**Identification of a crystal with a prescribed Young's modulus among crystals of space group Pm**

The task is to identify which of 12 crystals of space group Pm has a Young's modulus of 127.28 GPa within 6.00 GPa. Candidates are calculated one after another with PET-OMAD-S, using UPET 0.3.1. Earlier calculations provide the volume per atom of every candidate, as summarised in the table below.

```json
[
  {"candidate": "Ti3TaSi3Ge", "volume per atom (Å³)": 14.88},
  {"candidate": "Al4Ga3In3Sb10", "volume per atom (Å³)": 30.49},
  {"candidate": "Ga3In5Sb5P3", "volume per atom (Å³)": 28.63},
  {"candidate": "Be3CdTe2Se2", "volume per atom (Å³)": 22.16},
  {"candidate": "GaSbAs2", "volume per atom (Å³)": 26.64},
  {"candidate": "Ta3NbSe6", "volume per atom (Å³)": 19.43},
  {"candidate": "ScVSiGe", "volume per atom (Å³)": 15.55},
  {"candidate": "Nb2SbAsO10", "volume per atom (Å³)": 13.19},
  {"candidate": "ZrHfSiGe", "volume per atom (Å³)": 17.55},
  {"candidate": "TaNbSbPS2", "volume per atom (Å³)": 18.65},
  {"candidate": "GaIn3SbAs2P", "volume per atom (Å³)": 27.52},
  {"candidate": "Cd3HgTe3S", "volume per atom (Å³)": 31.79}
]
```

In earlier results for crystals of space group Pm, the volume per atom and the Young's modulus mostly change in opposite directions. This relation, limited to crystals of space group Pm, served as a guide in the search.

1. The search is started with Ga3In5Sb5P3, which gives 59.04 GPa.
2. As the value falls short of the target, a candidate with a smaller volume per atom is chosen, namely Be3CdTe2Se2 (22.16 Å³), which yields 75.30 GPa.
3. Since the value is too low, the search moves to a smaller volume per atom. For ZrHfSiGe, with 17.55 Å³, 183.02 GPa is obtained.
4. A straight line through the last two results places the target at a volume per atom of about 19.94 Å³. Of the remaining candidates, Ta3NbSe6 (19.43 Å³) comes closest and gives 116.36 GPa.
5. From a linear estimate, a volume per atom of about 19.12 Å³ is expected to give the target. The calculation is therefore performed for TaNbSbPS2 (18.65 Å³), the closest remaining candidate, giving 129.39 GPa.

The target is met by TaNbSbPS2, which gives 129.39 GPa. In total, five runs were required.